We want to find the biaxial strain in the (0001) plane at which the mean nearest-neighbour distance of Si5GeSnC5 (R3) reaches 1.9583 Å, within 0.0020 Å. We answer this with calculations using PET-OMAD-S in UPET. The runs are limited to -2, -1, 0, +1 and +2 %.

The first result, at 0 %, is 1.9470 Å.

It is known that stretching a crystal usually moves its atoms apart. The current value is too low, so the next setting was +2 %. This run gave 1.9701 Å.

The last two runs give a linear estimate of about +1.0 %. The nearest available setting is +1 %. It gives 1.9583 Å.

This is within the tolerance, and the search is finished.

All the runs described above are listed here in order.

```
strain (%)	mean nearest-neighbour distance (Å)
0	1.9470
2	1.9701
1	1.9583
```